We want to find, among 15 crystals that contain indium, a crystal with an effective electron mass of 0.324 mₑ, allowing 0.020 mₑ either way. The effective electron mass is calculated one candidate after another with r2SCAN in the unnamed code. The table below lists, for each candidate, the minimum direct gap obtained in earlier calculations.

| candidate | structure | minimum direct gap (eV) |
|---|---|---|
| Al3GaInSb5 | R3m | 0.5 |
| LuGa2InO6 | P-3m1 | 2.5 |
| LuYIn2O6 | Imm2 | 2.8 |
| AlInO3 | I4/mcm | 1.4 |
| GaInC3N6 | R3c | 2.5 |
| Ba3In2S3O3 | Imm2 | 1.4 |
| GaIn2BiO6 | R3 | 2.9 |
| AlGaInAs3 | P6_3mc | 0.6 |
| In4Te5O | Cm | 1.1 |
| CaInAsSe | R3m | 0.8 |
| Ba2GaIn3O8 | P3 | 2.1 |
| ScIn3N4 | P3m1 | 0.9 |
| Al2GaInSbP3 | P1 | 1.1 |
| ScInO3 | R-3c | 2.6 |
| CaInAgSe3 | Cm | 0.8 |

Earlier results give a useful hint here. For crystals that contain indium, a larger minimum direct gap mostly goes together with a larger effective electron mass, so we can use the minimum direct gap of each candidate to guide the choice.

We start with GaIn2BiO6, for which the calculation gives 0.515 mₑ. Since the result is too high, we choose Ba2GaIn3O8, whose minimum direct gap of 2.1 eV is smaller. The calculation gives 0.330 mₑ. This is the crystal we were looking for, and it took two runs to find it.